Which of 12 point defects in crystals that contain hafnium has a maximum gap near the Fermi level of 0.699 eV, within 0.100 eV? We calculate the maximum gap near the Fermi level with PBE in GPAW 26.7.0, one candidate at a time.

Here is the distance to the site's neighbours for each candidate, as found in earlier calculations.

```
candidate   crystal structure                                                              defect  mean distance to neighbours (Å)
HfSiO4                  I-4m2    B-doped, +1% biaxial strain in the (001) plane, cell of 24 atoms                           1.4668
Hf2SiGeO8                 I-4                                          Ta-doped, cell of 24 atoms                           2.1865
ZrHfTi2O8                  Pm                                           P-doped, cell of 24 atoms                           2.5302
Hf3Se2S4                    –                                   As-doped, sheet, cell of 27 atoms                           2.6744
HfIN                        –                                   Se-doped, sheet, cell of 24 atoms                           3.3453
Hf2SnSe3S3                  –                                   Te-doped, sheet, cell of 27 atoms                           2.9189
HfSi2N4                    Cc                                           O-doped, cell of 28 atoms                           1.8131
MgHfAl2O6                Imm2                                          Bi-doped, cell of 40 atoms                           2.4734
HfSnO4                   Cmmm  W-doped, +1.6% biaxial strain in the (100) plane, cell of 24 atoms                           2.0019
ZrHfSi2S2                P4mm                                          Sn-doped, cell of 24 atoms                           2.8620
Zr3HfO8                  Pmm2                                                             6.25% F                           2.1971
HfSiSn2O8                C2/m                                          Ge-doped, cell of 36 atoms                           1.9541
```

Earlier results for point defects in crystals that contain hafnium show that those with a larger distance to the site's neighbours mostly have a smaller maximum gap near the Fermi level. We can use this to guide our choice.

We start with B-doped HfSiO4. The calculation gives 4.267 eV.

We are above the target, so we go to Sn-doped ZrHfSi2S2, whose distance to the site's neighbours of 2.8620 Å is larger. This gives 0.245 eV.

If the distance to the site's neighbours and the result were linked by a straight line, the target would sit at about 2.7045 Å. We choose As-doped Hf3Se2S4, whose distance to the site's neighbours of 2.6744 Å is closest, and get 0.645 eV.

We are now close enough to the target of 0.699 eV, and this crystal is the one we wanted.